The Debye temperature across crystals of space group R-3m: finding a match

Which of 13 crystals of space group R-3m has a Debye temperature of 415 K, give or take 20 K? To answer this, we calculate the Debye temperature of one candidate after another, using PET-OMAD-S in UPET. For every candidate the volume per atom is known from earlier calculations, and the table below summarises these values.

```
candidate   volume per atom (Å³)
Ge2SeS3                   19.509
SiGe3S8                   18.313
Mg8Te3Se4S                21.934
Ca2PCl                    24.503
K5Br2Cl3                  32.231
GaB12C2                    7.792
Sc2Al3Ga                  17.429
YScAl2N4                  10.470
Bi4Te3                    33.575
MgAg                      18.106
AgSbTe2                   26.977
LiYS2                     19.590
Mg8TeSe4S3                19.882
```

For crystals of space group R-3m, earlier results suggest that a larger volume per atom mostly goes with a lower Debye temperature. This trend helps us decide which candidate to try next.

The calculation for LiYS2, our first candidate, yields 371 K. That falls short of the target, so we move to SiGe3S8, which has a smaller volume per atom of 18.313 Å³. The calculation gives 421 K. The search among the crystals is complete, since this one meets the target of 415 K.